### The share of Li replaced by Na needed for a given refractive index of Li3TaSe3S (R3m)

The question here is at which share of Li replaced by Na the refractive index of Li3TaSe3S (R3m) reaches 1.58, within 0.01. Calculations with PBEsol in the unnamed code answer it. One thing to be aware of is that the setting cannot be varied freely. Runs are possible at 0, 33.3, 66.7 and 100 % and at no other values.

The first run, at 66.7 %, gives 1.65.

The value is too high, but a single run cannot show which way the setting should change. A second run at 33.3 % gives 1.74.

A linear estimate from the last two runs suggests 93 %. I ran the nearest available setting, 100 %, and got 1.58.

This result is within the tolerance, which ends the search.